# Search for a prescribed density among crystals that contain gallium

This search identifies, among 12 crystals that contain gallium, a crystal whose density equals 5.59 g/cm³ within 0.09 g/cm³, calculating one candidate at a time (LDA, CP2K 2026.2). The table gives the known mean atomic mass of every candidate.

```
candidate          mean atomic mass (u)
Ga4Te3Se3 (C2/m)                     90
Ga3InAsP3 (Cm)                       61
Al6GaInAs2P6 (Cm)                    43
Sc2Al2GaN5 (R-3m)                    28
V3Ga3P8 (P-6)                        44
GaIn2P3 (I-4m2)                      65
AlGa2As2N (P3m1)                     55
GaInS2 (P6_3mc)                      62
GaInAs2 (I-42d)                      84
Al2GaBP4 (Pmm2)                      32
Y3GaN4 (P-43m)                       49
Al3GaSe6 (Cm)                        62
```

For crystals that contain gallium, earlier results link a higher mean atomic mass mostly to a higher density. This guides the selection.

For Al3GaSe6, the first candidate, the density is 4.84 g/cm³. The result falls short of the target. Next is GaInAs2, with a higher mean atomic mass of 84 u, which yields 5.60 g/cm³. This is the crystal sought, found after two runs.